I sought the share of Mg replaced by Ca at which the volume per atom of Mg4OF6 (P4_2/nmc) reaches 13.35 Å³ within 0.20 Å³, using PBEsol calculations in VASP 6.6.1. Calculations can be carried out only at the following settings: 0, 12.5, 50, 75 and 100 %.

The initial calculation at 50 % resulted in 12.34 Å³.

With the result below the target and no direction yet known, I tried 100 % next, which gave 14.28 Å³.

A straight line through the last two runs reaches the target at about 76 %. The nearest available setting is 75 %, which gave 13.32 Å³.

With this value inside the tolerance, I stopped the search after three runs in total.